Calculations with PET-OMat-S+D3(BJ) in UPET are used to find the share of Sb replaced by P at which the lattice parameter c of InAlSb2 (R3m) equals 7.298 Å to within 0.040 Å. Within this work, runs are possible at 0, 16.7, 50, 83.3 and 100 % and at no other settings.

Starting at 83.3 %, the calculation gives 7.053 Å.

One run does not reveal in which direction a higher value lies, so a second run is made at 16.7 %. The result is 7.607 Å.

Drawing a straight line through the last two results puts the target at about 54 %, so the next run is at 50 %, the nearest setting available. It gives 7.299 Å.

Here the tolerance is met, and the search stops after three runs in total.

In the table below, the runs described above appear in the order in which they were carried out.

| share replaced (%) | c (Å) |
|---|---|
| 83.3 | 7.053 |
| 16.7 | 7.607 |
| 50 | 7.299 |